Finding the right share of Zn replaced by Mg for the lattice parameter a of Zn5HgSe2S4 (Cm)

The lattice parameter a of Zn5HgSe2S4 (Cm) should come to 21.397 Å, within 0.040 Å. The question is which share of Zn replaced by Mg achieves this, and PBE calculations in the unnamed plane-wave code settle it. The calculations could be run only at 0, 20, 60, 80 and 100 %.

The search begins at 20 %, which gives 20.826 Å.

Too low, then. One point alone does not reveal the direction, so the next run is at 0 %. It returns 20.732 Å.

Wrong direction, then. The search switches to the other side, at 60 %, which yields 21.298 Å.

That was the right direction, just too short a step. So we push on to 80 %. The result is 21.410 Å.

This result is close enough to the target of 21.397 Å. The search is over after four runs.